For MgCd3Se2S2 (Cm), a band gap of 2.3 eV is targeted, with a tolerance of 0.1 eV. The thickness of a film with (010) faces is varied, and each setting is calculated with PBEsol in Quantum ESPRESSO. The search is restricted to 4.2, 6.3, 8.4 and 10.5 Å, since runs are possible at these settings alone.

A first calculation is made at 10.5 Å. It yields 1.7 eV. The first run was made at an extreme setting. Its result was too low. This left only the settings on one side as candidates. The next choice was 6.3 Å, which gave 1.9 eV.

The result moved toward the target without reaching it. A run further along, at 4.2 Å, gives 2.3 eV. This value is within the tolerance. The search ends after three runs.

The runs described above are summarised below in chronological order.

```
thickness (Å),band gap (eV)
10.5,1.7
6.3,1.9
4.2,2.3
```